Here's the question: at which biaxial strain in the (110) plane does the mean nearest-neighbour distance of ScVO4 (I4_1/amd) reach 1.786 Å, to within 0.001 Å? We answer it with r2SCAN calculations in VASP. Before guessing, remember that the setting can only be -3, -1.5, 0, +1.5 and +3 %, because those are the runs we are able to do.

First we try 0 %, which gives 1.778 Å. Here is the reasoning. The value is too low, and stretching a crystal usually moves its atoms apart. Following that, we pick +3 % and get 1.786 Å. Here the result is inside the tolerance, and the search is done after two runs.